Matching a required mean nearest-neighbour distance within a set of crystals that contain indium

For 12 crystals that contain indium, the mean nearest-neighbour distance is calculated with PBE in GPAW, candidate by candidate, until one reaches 2.04 Å within 0.04 Å. Each candidate's mean atomic mass is available in advance and appears in the table below.

```
candidate             mean atomic mass (u)
ZnCrInFe (P4mm)                       72.0
Zr2InCdNi (Cmmm)                      93.7
InBi (P4/nmm)                        161.9
Cs2ScInI6 (Fm-3m)                    118.7
InPS3 (Immm)                          48.4
In2CuAu3SnBi2 (P3m1)                 157.9
In2CdS4 (spinel)                      67.2
Y2AlInO6 (R3)                         41.6
ScZr3GaIn (P3m1)                      83.9
Al3In3P2N4 (P3m1)                     45.3
InAu (CsCl type)                     155.9
GaIn2AsP2 (Imm2)                      72.7
```

The choice of candidate follows a trend from earlier results for crystals that contain indium: where the mean atomic mass is higher, the mean nearest-neighbour distance is mostly larger as well.

First calculated is InAu. Its mean nearest-neighbour distance comes out as 3.03 Å. Since the value is above the target, a crystal with a lower mean atomic mass is chosen next. This is Y2AlInO6, at 41.6 u, and it gives 2.04 Å. With this value inside the tolerance, the crystal is the one sought, and the workflow finishes after two runs.